In6WO12 (R-3): the strain along [11-20] under uniaxial stress needed for a target volume per atom

This search finds the strain along [11-20] under uniaxial stress that gives In6WO12 (R-3) a volume per atom of 12.48 Å³, within 0.01 Å³. Each run is an r2SCAN calculation in VASP 6.6.1. Only the settings -1, 0, +1 and +2 % can be computed.

At 0 %, the first run yields 12.40 Å³.

It is known that stretching a crystal usually gives it more volume. The value so far is too low, so the search continues with +2 %, which yields 12.48 Å³.

At +2 %, the value of 12.48 Å³ meets the target of 12.48 Å³. The search took two runs.